### Selecting a crystal by defect formation energy among point defects in crystals that contain nitrogen

Which of 14 point defects in crystals that contain nitrogen has a defect formation energy of 3.528 eV, within 0.200 eV? The defect formation energy is calculated with r2SCAN in the unnamed code, one candidate at a time.

For the candidates, earlier calculations provide the outward shift of the neighbours listed here.

```
candidate   crystal structure                                               defect  mean outward shift of neighbours (Å)
HfTi2CN2               I4/mmm                         Ti vacancy, cell of 29 atoms                                  0.13
Hf4CN2                 I4/mmm           Hf vacancy (5-fold site), cell of 34 atoms                                  0.12
Hf3Ti3C2N4                 Cm  C vacancy (next to 4 Hf and 2 Ti), cell of 35 atoms                                  0.09
Hf3InN4                 Pm-3m                         Hf vacancy, cell of 63 atoms                                  0.08
TiNbCN                   C2/m                  Ti-on-Nb antisite, cell of 32 atoms                                 −0.03
Ta3Nb4VN8                  Cm           Nb vacancy (site 2 of 4), cell of 31 atoms                                  0.09
In4As2PN                   Cm                          N vacancy, cell of 31 atoms                                  0.11
ScGaN2                  P-4m2                         Ga vacancy, cell of 31 atoms                                  0.36
Ta3NbN4                  Cmm2    Nb-on-Ta antisite (site 1 of 2), cell of 32 atoms                                  0.01
WMoN2                    P3m1                   Mo-on-W antisite, cell of 36 atoms                                  0.01
In5As4N                   R3m           As vacancy (site 3 of 4), cell of 29 atoms                                 −0.19
CrMo3C2N2               P-6m2                          C vacancy, cell of 31 atoms                                  0.05
ZrHf2N4                  Cmcm                  Hf-on-Zr antisite, cell of 42 atoms                                 −0.01
Zr3Ti4N7                 C2/m           Ti vacancy (site 2 of 2), cell of 41 atoms                                  0.12
```

Guiding the choice here is a trend from earlier results for point defects in crystals that contain nitrogen, in which a larger outward shift of the neighbours mostly comes with a higher defect formation energy.

Starting with the Ti-on-Nb antisite in TiNbCN, the defect formation energy comes out as −1.147 eV. Since the result is too low, the Ti vacancy in HfTi2CN2 is chosen for its larger outward shift of the neighbours (0.13 Å). It gives 3.617 eV. With the target of 3.528 eV met within the tolerance, this crystal is the one that was looked for.